A band gap of 4.8 eV, within 0.2 eV, is sought among 13 crystals of four elements, calculating the candidates one by one with mBJ in VASP 6.6.1. The crystal structures had been relaxed beforehand with r2SCAN.

For all candidates, the mean atomic mass is known in advance:

| candidate | structure | mean atomic mass (u) |
|---|---|---|
| Ga3In4Sb4As3 | Cm | 98.6 |
| Ti2CoIrSb2 | P-4m2 | 98.4 |
| Al8Sb3As2P3 | Pm | 51.5 |
| Sc2GeTe2S2 | Imm2 | 68.8 |
| Ag2GePbTe4 | Ama2 | 125.7 |
| ZrSnPb2O6 | Pm | 72.0 |
| YScAl2O6 | Imm2 | 28.4 |
| MgZnGe2O4 | Cm | 37.4 |
| TiCd2SnO6 | R3 | 48.7 |
| YAlGa2N4 | I-4 | 38.9 |
| LaYAl2O6 | P-3m1 | 37.8 |
| Ga2InSbAs2 | P3m1 | 87.6 |
| V2WMoO10 | P-4 | 38.7 |

The choice is guided by earlier results for crystals of four elements, in which the band gap is mostly smaller where the mean atomic mass is higher. Starting with Ag2GePbTe4, the result is 1.0 eV. This result is too low, so a crystal with a lower mean atomic mass is taken next: Sc2GeTe2S2, with a mean atomic mass of 68.8 u. It gives 0.1 eV. Contrary to the rule of thumb, Sc2GeTe2S2 lies further from the target, which shows that the mean atomic mass does not decide alone. The search continues. Since the result is too low, YScAl2O6 is taken next, with its lower mean atomic mass of 28.4 u. It gives 5.0 eV. This crystal is therefore the one sought, found after three runs.